The goal is a density of 10.094 g/cm³ for Pd8PI (P-4), within 0.004 g/cm³. We vary the strain along [110] under uniaxial stress and calculate with PBE in VASP 6.6.1. Calculations are available only at -2, -1, 0, +1 and +2 %.

A first run at 0 % yields 10.117 g/cm³. The value so far is too high. Since stretching a crystal usually lowers its density, the next run uses +2 %. It gives 10.070 g/cm³. A straight line through the last two points meets the target near +1.0 %. We take +1 %, the nearest setting, which gives 10.093 g/cm³. This meets the target of 10.094 g/cm³: at +1 %, the value is 10.093 g/cm³. The search took three runs.